The question: which of 8 single layers that contain selenium has an electron affinity of 4.829 eV, within 0.050 eV? The electron affinity is calculated with revPBE in GPAW, one candidate at a time. The atomic positions and cells had already been relaxed with r2SCAN. The following table lists the band gap of the candidates. All values come from earlier calculations.

| candidate | band gap (eV) |
|---|---|
| GeAsSe | 1.954 |
| BiSbSe3 | 0.690 |
| Ga3TeSeS | 1.832 |
| SnAsSe | 1.758 |
| PbAsSe | 0.835 |
| Al4GaInTe3Se3 | 1.909 |
| Al3TeSeS | 1.858 |
| In3TeSeS | 1.531 |

We know something from earlier results. In single layers that contain selenium, the electron affinity is mostly smaller when the band gap is larger. The search uses this.

We start with In3TeSeS. The result is 4.154 eV.

We are below the target. We pick a crystal with a smaller band gap. That is PbAsSe, with 0.835 eV, and it gives 4.801 eV.

This crystal is the one sought. The search took two runs.